Search over share of Ga replaced by In for AlGa2As2P (Pm). Target lattice parameter b: 4.11 Å ± 0.01 Å. Method PBEsol, program VASP. Runs are possible only at 0, 25, 50, 75 and 100 %.

The starting run, at 50 %, yields 4.05 Å. The value falls short of the target. A probe at 0 % returns 3.96 Å. The last two runs put the target at about 83 % on a straight line. The closest setting, 75 %, gives 4.11 Å. The target is met within tolerance after three runs. No further runs.

The table gives all runs described here, in chronological order.

```
share replaced (%)  b (Å)
50                   4.05
0                    3.96
75                   4.11
```